Finding the share of In replaced by Al that gives InSe (P6_3/mmc) a chosen lattice parameter c

For InSe (P6_3/mmc), I searched for the share of In replaced by Al that gives a lattice parameter c of 16.70 Å within 0.03 Å, using calculations with r2SCAN+D3(BJ) in VASP 6.6.1. Runs were possible only at 0, 12.5, 62.5, 75 and 100 %, so I had to choose from these values.

I started at 75 % and got 16.59 Å. The first result was too low. To see which direction would bring it up, I also calculated at 62.5 % and got 16.69 Å. The result is within the tolerance, which ended the search after two runs.